## Screening crystals of space group P-3m1 that contain molybdenum by volume per atom

The task: find one of 9 crystals of space group P-3m1 that contain molybdenum whose volume per atom is 13.0 Å³, within 0.7 Å³. We calculate candidates one by one with PBE in VASP. The table gives the known mean atomic mass of each candidate.

| candidate | mean atomic mass (u) |
|---|---|
| VMoS4 | 45.9 |
| CsMoPb4 | 176.3 |
| Ru3Mo2 | 99.0 |
| Mo3H2 | 58.0 |
| Sc4Mo | 55.2 |
| MgHfMo4B12 | 39.8 |
| Cu5Mo | 68.9 |
| NbMo2Te6 | 116.7 |
| TaMo2B3 | 67.5 |

Among crystals of space group P-3m1 that contain molybdenum, a higher mean atomic mass mostly goes with a larger volume per atom, as earlier results show. This guides our next pick.

1. First we calculate TaMo2B3. We get 11.4 Å³.
2. Below the target. Next comes Cu5Mo, with a higher mean atomic mass of 68.9 u. It gives 12.9 Å³.

This crystal fits the target of 13.0 Å³. We end the search here.